The question here is at which biaxial strain in the plane normal to [001] the volume per atom of PbSe (rock salt) reaches 28.88 Å³, within 0.07 Å³. We answer it with PBEsol calculations in the unnamed code. The available settings for this search are -1, -0.5, 0, +1 and +1.5 %, so the answer has to be taken from these alone.

Starting at +1.5 %, we obtain 29.18 Å³. With the value too high, the choice of the next setting follows from the fact that stretching a crystal usually gives it more volume. Accordingly, +1 % is tried next, and it yields 28.92 Å³. This is within the tolerance, and the search ends with two runs in total.